Question: for which biaxial strain in the (0001) plane is the mean nearest-neighbour distance of SnSeS (P-3m1) equal to 2.6403 Å, within 0.0010 Å? I settle it with calculations at the PET-MAD-S 1.6+D3(BJ) level in UPET. For the calculations, I am limited to 0, +0.5, +1 and +1.5 %.

Starting at 0 %, I get 2.6268 Å. The result is too low. I know that stretching a crystal usually moves its atoms apart, so the next setting is +0.5 %. It gives 2.6321 Å. A linear estimate from the last two runs puts the target at about +1.27 %. I use the nearest setting, +1.5 %, and obtain 2.6427 Å. Between +0.5 % and +1.5 % the result passes the target, so my next run is at +1 %. It yields 2.6374 Å. The results for +1 % and +1.5 % lie on either side of the target of 2.6403 Å, and there is no setting between them. Neither is within the tolerance. The closer one is +1.5 %, with 2.6427 Å. By linear interpolation the target corresponds to about +1.27 %.